Screening of crystals that contain germanium for a prescribed maximum zone-centre phonon frequency without LO shift

Among 15 crystals that contain germanium, a crystal with a maximum zone-centre phonon frequency without LO shift of 389 cm⁻¹ (tolerance 30 cm⁻¹) is sought. Each candidate is calculated separately with PBEsol in VASP. Values of bulk modulus for all candidates are available from earlier calculations and are given in the table.

| candidate | structure | bulk modulus (GPa) |
|---|---|---|
| Ni2SiGe | P2_1/m | 167.56 |
| Si7Ge | Amm2 | 90.66 |
| ZrSiGe4N8 | R3m | 228.95 |
| SiGe | P6_3mc | 81.38 |
| HfGeSn2O8 | Pmmm | 205.11 |
| GeC3O8 | C2 | 91.41 |
| Ge3N4 | I-43d | 189.90 |
| GeSnTeSe | Pmm2 | 42.52 |
| NiPtSiGe | P4mm | 176.46 |
| ZrTiGe | P4/nmm | 119.87 |
| MgGeS3 | R-3 | 77.27 |
| YGe | Cmcm | 87.20 |
| CsGeCl3 | R3m | 13.41 |
| Si3Ge | P-4m2 | 87.56 |
| SiGe2Sn3 | P3m1 | 52.64 |

The choice is guided by earlier results for crystals that contain germanium: in these, the maximum zone-centre phonon frequency without LO shift is mostly higher where the bulk modulus is higher.

Starting with Si3Ge, the calculation yields a maximum zone-centre phonon frequency without LO shift of 487 cm⁻¹. Above target. Selecting a lower bulk modulus: SiGe, bulk modulus 81.38 GPa, result 482 cm⁻¹. The value is too high. SiGe2Sn3, with its lower bulk modulus of 52.64 GPa, is calculated next and yields 322 cm⁻¹. Joining the last two results by a straight line gives a bulk modulus of about 64.67 GPa for the target. The closest candidate left is MgGeS3, at 77.27 GPa, which yields 366 cm⁻¹. The value lies within the tolerance around the target of 389 cm⁻¹, so this crystal is the one sought.